This memo reports a search for the pressure at which Mn3Sn (P6_3/mmc) has a magnetocrystalline anisotropy energy of -0.0890 meV/atom, to within 0.0010 meV/atom. All runs use PBEsol in the unnamed code. Only the following settings can be checked: 0, 2, 4 and 6 GPa.

The first run, at 0 GPa, gives -0.0812 meV/atom.

The first run used the setting at one end of the range, and its value came out too high. Only settings on one side remain, so 4 GPa is next. It gives -0.0973 meV/atom.

The next setting comes from a straight line through the last two runs, which hits the target at roughly 1.9 GPa. Nearest available is 2 GPa, with -0.0894 meV/atom.

This lies within tolerance of the target of -0.0890 meV/atom, and the search ends after three runs.